11 crystals of space group P4/mmm that contain nitrogen are candidates. Target density of states near the Fermi level: 0.36 states/eV per atom, within 0.01 states/eV per atom. Each is calculated in turn with r2SCAN in VASP. The table gives the volume per atom of each candidate, taken from earlier calculations.

```json
[
  {"candidate": "TiVCN", "volume per atom (Å³)": 9.3},
  {"candidate": "TiVN2", "volume per atom (Å³)": 9.1},
  {"candidate": "BaNa2IN", "volume per atom (Å³)": 26.9},
  {"candidate": "ZrTi2NbN4", "volume per atom (Å³)": 10.6},
  {"candidate": "Ta2CN", "volume per atom (Å³)": 10.9},
  {"candidate": "ZrGeN2", "volume per atom (Å³)": 12.1},
  {"candidate": "ZrMoN2", "volume per atom (Å³)": 11.1},
  {"candidate": "TiNbN2", "volume per atom (Å³)": 10.2},
  {"candidate": "HfNbCN", "volume per atom (Å³)": 11.5},
  {"candidate": "V2CN", "volume per atom (Å³)": 8.8},
  {"candidate": "KWN2F", "volume per atom (Å³)": 13.2}
]
```

For crystals of space group P4/mmm that contain nitrogen, earlier results link a larger volume per atom mostly to a lower density of states near the Fermi level, which guides the next choice. First candidate: ZrTi2NbN4, density of states near the Fermi level 0.39 states/eV per atom. The result is too high, so HfNbCN follows, its volume per atom larger at 11.5 Å³. Result 0.34 states/eV per atom. The value lies below the target, and a candidate with a smaller volume per atom is taken: Ta2CN (10.9 Å³), which gives 0.36 states/eV per atom. This crystal meets the target of 0.36 states/eV per atom within tolerance. Search ends.